Among 15 crystals of space group Cm, we look for one with a formation energy of −2.62 eV/atom, to within 0.10 eV/atom. Candidates are calculated one after another with SevenNet-0 in SevenNet.

Earlier calculations give the mean nearest-neighbour distance of each candidate:

```
candidate	mean nearest-neighbour distance (Å)
Al3GaAs3P	2.43
AlIn4SbP4	2.53
In3SbAsP	2.65
AlGa5Sb5As	2.63
AlGa2P3	2.38
Hf2TaNi2Si3	2.43
RbLaZrHfO6	2.20
Ga4InSb4P	2.59
LuGaO3	1.89
Fe2CoPtB2	2.09
GaInO3	1.96
Cd3Hg3Se2S4	2.60
NbAsP	2.52
Ba3SrMg2P3Cl3	2.77
GeSn4Pb7	2.90
```

For crystals of space group Cm, earlier results link mean nearest-neighbour distance and formation energy: where the mean nearest-neighbour distance is larger, the formation energy is mostly higher. This trend guides the choice.

First comes NbAsP, whose formation energy is −0.59 eV/atom. Above the target: the next choice is LuGaO3, with a smaller mean nearest-neighbour distance of 1.89 Å, giving −2.64 eV/atom. Its value matches the target of −2.62 eV/atom within the tolerance, so this is the crystal we were looking for.